### Locating the pressure at which La2ScAlO6 (P4/mmm) attains a given mean nearest-neighbour distance

We seek the pressure at which the mean nearest-neighbour distance of La2ScAlO6 (P4/mmm) equals 2.0674 Å to within 0.0010 Å. The calculations use PBE as implemented in VASP. Runs are limited to 0, 1.5, 3 and 6 GPa, and no intermediate settings are available.

The initial calculation at 0 GPa yields 2.0890 Å. So far the value is too high. It is known that pressure usually brings the atoms closer together. The search therefore moves to 1.5 GPa, which gives 2.0834 Å. A straight line through the last two runs reaches the target at about 5.8 GPa. The nearest available setting is 6 GPa, which gives 2.0679 Å. This value, 2.0679 Å at 6 GPa, meets the target of 2.0674 Å, so three runs were sufficient.